**Which biaxial strain in the (001) plane gives SiGe2Sn (Fmm2) the wanted volume per atom**

The goal is the biaxial strain in the (001) plane at which SiGe2Sn (Fmm2) has a volume per atom of 28.283 Å³, to within 0.070 Å³. Runs use optB88-vdW in CP2K 2026.2. The calculations can be run at 0, +1, +2 and +3 % and at no other settings.

At 0 %, the calculation gives 27.725 Å³. So far the result is too low. It is known that stretching a crystal usually gives it more volume, so +1 % is the next setting to try. It gives 28.081 Å³. A straight line through the two latest runs hits the target near +1.6 %, so the next run is at +2 %. It gives 28.426 Å³. The search ends without a match. The target of 28.283 Å³ falls between the results of the neighbouring settings +1 % and +2 %, and both miss it by more than the tolerance. +2 % comes closest, at 28.426 Å³. Linear interpolation puts the target near +1.6 %.